Determination of the thickness of a film with (110) faces at which Ga2GeTe (I-42d) attains a specified band gap

Which thickness of a film with (110) faces gives Ga2GeTe (I-42d) a band gap of 1.11 eV, to a tolerance of 0.03 eV? Runs with PBEsol in GPAW settle the question. Runs can be performed only at 4.2, 8.4, 12.6 and 16.8 Å.

At 12.6 Å, the starting point, the result is 0.52 eV. The value falls short of the target. As one run does not reveal the direction, 8.4 Å is tried next, giving 0.57 eV. Since the last step helped but fell short, the setting is taken further, to 4.2 Å, where the result is 1.11 eV. This falls within the tolerance of the target, so the search ends.

Table of runs, in order of execution:

```
thickness (Å)  band gap (eV)
12.6                    0.52
8.4                     0.57
4.2                     1.11
```